The aim is to identify, among 10 crystals of space group P-3m1, one with a bulk modulus of 119.7 GPa (within 9.0 GPa), calculating candidates one after another with MACE-MPA-0 in MACE 0.3.16.

Earlier calculations provide the mean nearest-neighbour distance of each candidate, as given in the table below.

```json
[
  {"candidate": "LuSc2N3", "mean nearest-neighbour distance (Å)": 2.2895},
  {"candidate": "TaVC", "mean nearest-neighbour distance (Å)": 2.1145},
  {"candidate": "Zr4SeC2S", "mean nearest-neighbour distance (Å)": 2.4395},
  {"candidate": "ZrHfTaN3", "mean nearest-neighbour distance (Å)": 2.2396},
  {"candidate": "CoAg", "mean nearest-neighbour distance (Å)": 2.5687},
  {"candidate": "Fe5CoTe6", "mean nearest-neighbour distance (Å)": 2.5933},
  {"candidate": "Ti4In2SiO", "mean nearest-neighbour distance (Å)": 2.4610},
  {"candidate": "VMnAs2", "mean nearest-neighbour distance (Å)": 2.5008},
  {"candidate": "Co2RuSi6", "mean nearest-neighbour distance (Å)": 2.3265},
  {"candidate": "NbV2O6", "mean nearest-neighbour distance (Å)": 2.0546}
]
```

The choice of candidates was guided by earlier results for crystals of space group P-3m1, in which those with a larger mean nearest-neighbour distance mostly show a lower bulk modulus. The first candidate is TaVC, with a calculated bulk modulus of 270.3 GPa. The value lies above the target. The search therefore moves to Ti4In2SiO, whose mean nearest-neighbour distance of 2.4610 Å is larger, and obtains 111.4 GPa. This crystal is therefore the one sought, and the search ends here.